With SOGGA in VASP 6.6.1, the gap between filled and empty levels of 11 point defects in crystals that contain oxygen is calculated in turn to find one within 0.05 eV of 0.38 eV.

Earlier calculations give the distance to the site's neighbours of each candidate:

| candidate | crystal structure | defect | mean distance to neighbours (Å) |
|---|---|---|---|
| Zn4GeSnO8 | F-43m | Al-doped, cell of 28 atoms | 1.94 |
| Bi2SeO2 | I4/mmm | Ta-doped, cell of 25 atoms | 1.94 |
| CaV2O6 | C2/m | S-doped, cell of 54 atoms | 2.06 |
| Ba2SnO4 | I4/mmm | V-doped, cell of 35 atoms | 1.96 |
| SrTiO3 | I4/mcm | C-doped, cell of 40 atoms | 2.05 |
| MgO2 | Pa-3 | Br-doped, cell of 48 atoms | 2.19 |
| NiO | R-3m | Pb-doped, cell of 28 atoms | 2.38 |
| MgMoO4 | P2/c | V-doped, cell of 24 atoms | 1.79 |
| Cu2GeO4 | I4_1/amd | Ga-doped, cell of 28 atoms | 1.86 |
| TiO2 | P4_2/mnm | Pt-doped, cell of 24 atoms | 1.99 |
| GeO2 | P4_2/mnm | Pt-doped, cell of 24 atoms | 1.97 |

Among point defects in crystals that contain oxygen, a larger distance to the site's neighbours mostly goes with a larger gap between filled and empty levels, according to earlier results. The search uses this.

First comes Al-doped Zn4GeSnO8, which gives 0.00 eV. The value is too low, so C-doped SrTiO3 is tried next for its larger distance to the site's neighbours of 2.05 Å. It gives 0.66 eV. The last two results, joined by a straight line, suggest a distance to the site's neighbours of about 2.00 Å. Among the rest, Pt-doped TiO2 (1.99 Å) is nearest. It gives 0.91 eV. Against the rule of thumb, Pt-doped TiO2 moved the result away from the target. The distance to the site's neighbours alone does not decide, and the search continues. Since the last result is too high, V-doped Ba2SnO4 is chosen next for its smaller distance to the site's neighbours of 1.96 Å. The calculation gives 0.35 eV. This crystal is the one looked for, found after four runs.